Using r2SCAN in the unnamed plane-wave code, we will search for the pressure at which the minimum direct gap of KLaZr2Se6 (P4/mmm) comes to 0.635 eV, allowing a deviation of 0.009 eV. For this question, the allowed settings are 0, 1.5, 3 and 4.5 GPa. A run at any other setting is not possible.

To begin, a run at 0 GPa yields 0.692 eV. With the first run at the end of the range and its value too high, the settings on one side are all that is left. The run with 1.5 GPa gives 0.651 eV. Right direction, not far enough. So the next setting is 3 GPa, and the result is 0.608 eV. Since 1.5 GPa and 3 GPa are neighbouring settings and their results lie on opposite sides of 0.635 eV, there is nothing in between to try, and neither result is within the tolerance. The best we can report is 1.5 GPa, with 0.651 eV. Linear interpolation between the two gives about 2.1 GPa as the point where the target would be reached.